Determination of the pressure giving a set elastic constant C11 for TiC (rock salt)

For TiC (rock salt), which pressure gives an elastic constant C11 of 642 GPa within 10 GPa? Calculations with PBEsol in Quantum ESPRESSO decide. Only the settings 0, 3, 6 and 12 GPa are available for calculation.

First result, at 0 GPa, is 559 GPa. The starting setting was at one end of the range, and it fell short. Hence only settings on the opposite side are left, and 3 GPa is tried next, giving 585 GPa. Estimate (straight line, last two runs): 9.6 GPa. Available setting closest to it: 12 GPa, with 663 GPa. Bracket: 3 GPa to 12 GPa. Run inside it, at 6 GPa: 612 GPa. The available settings do not reach 642 GPa within the tolerance. The bracketing neighbours are 6 GPa and 12 GPa, and the closer of the two is 12 GPa, with 663 GPa. Joining the two results by a straight line, the target corresponds to about 9.5 GPa.